### Screening of crystals that contain zirconium for a given band gap

The search covers 13 crystals that contain zirconium. Band gap is calculated successively with PBE in CP2K until a value within 0.04 eV of 0.79 eV is found. Crystal structures were relaxed with PBE+D3(BJ) before these calculations. Mean atomic mass of the candidates, known in advance:

| candidate | structure | mean atomic mass (u) |
|---|---|---|
| ZrHfSe4 | P-3m1 | 97.60 |
| ZrSnSe4 | P-3m1 | 87.64 |
| ZrHfS4 | P-6m2 | 66.33 |
| ZrHfSe4 | C2/m | 97.60 |
| ZrHf4Se10 | P-3m1 | 106.33 |
| ZrHfS6 | Pm | 57.76 |
| ZrPtSe2S2 | Pm | 84.73 |
| ZrHf3SeS7 | Cm | 77.51 |
| ZrSeS | P-6m2 | 67.42 |
| ZrPt2Te5Se | P3m1 | 133.15 |
| ZrS2 | P6_3mc | 51.78 |
| ZrTe2O8 | P-3m1 | 43.13 |
| ZrPt2Se6 | P-3m1 | 106.13 |

Earlier results for crystals that contain zirconium show that those with a higher mean atomic mass mostly have a smaller band gap. This guides the choice of candidates.

The first candidate is ZrTe2O8. Its band gap is 2.75 eV. The result exceeds the target. The next choice, ZrHf4Se10, has a higher mean atomic mass of 106.33 u and gives 0.24 eV. Linear estimate from the last two results: mean atomic mass ≈ 92.48 u. Nearest remaining candidate: ZrSnSe4 (87.64 u), result 0.20 eV. With ZrSnSe4, the search moved away from the target, showing that mean atomic mass is not all that counts. Since the value is below the target, ZrSeS is chosen for its lower mean atomic mass (67.42 u). Result: 0.00 eV. The result for ZrSeS moved away from the target, contrary to the rule of thumb. Mean atomic mass is therefore not the only factor. Since the value is below the target, ZrS2 is chosen for its lower mean atomic mass (51.78 u). Result: 0.78 eV. The result matches 0.79 eV, so this crystal is the one sought. The search ends after five runs.